The question is which of 12 crystals of three elements has a density of 11.58 g/cm³, within 0.30 g/cm³. The density is calculated for one candidate at a time, with PBE in VASP 6.6.1.

Before the search, the mean atomic mass is known for all candidates. Here are the values.

| candidate | structure | mean atomic mass (u) |
|---|---|---|
| La2CdS4 | I-42d | 74 |
| Zn5CdS6 | P3m1 | 53 |
| Zn3Se2S | Imm2 | 64 |
| LuFePt | Imma | 142 |
| Al5Cu3Pt2 | P4/mmm | 72 |
| MnFe2Pt | P3m1 | 90 |
| AgAuPb6 | R-3m | 194 |
| CoPt3Si8 | Cmmm | 72 |
| CoRuSi2 | P2_1 | 54 |
| Ga3Sb2As | Imm2 | 88 |
| HfVC | Pnma | 80 |
| NbW2Si6 | Fmmm | 70 |

Earlier results for crystals of three elements show a pattern. Those with a higher mean atomic mass mostly have a higher density. This guides our choice among them.

The first crystal tried is Zn3Se2S. The result is 4.77 g/cm³. This result is too low. A crystal with a higher mean atomic mass is tried next. That is LuFePt, with a mean atomic mass of 142 u. It gives 13.83 g/cm³. Since the result is too high, the next candidate has a lower mean atomic mass. It is Ga3Sb2As, whose mean atomic mass is 88 u. The calculation gives 5.24 g/cm³. The value lies below the target. So the next candidate should have a higher mean atomic mass. We take MnFe2Pt, whose mean atomic mass is 90 u. The result is 11.73 g/cm³. The result lies within the tolerance. So this is the crystal sought.